Using PBEsol in VASP, we calculate the mean nearest-neighbour distance of InAlSb2 (P-4m2) at several settings of the share of Al replaced by Ga, looking for the one that gives 2.7114 Å within 0.0005 Å. Runs are available at 0, 25, 50, 75 and 100 % and at no other settings.

To begin, we try 100 %. The result is 2.7062 Å. The value from the first run, made at the end of the range, is too low. The remaining settings all lie on one side, so 75 % comes next. It yields 2.7067 Å. The last step went the right way but not far enough, so we go further, to 50 %. This gives 2.7079 Å. We are closer but not there yet. A run further on, at 25 %, gives 2.7111 Å. This lies within the tolerance, so we are done.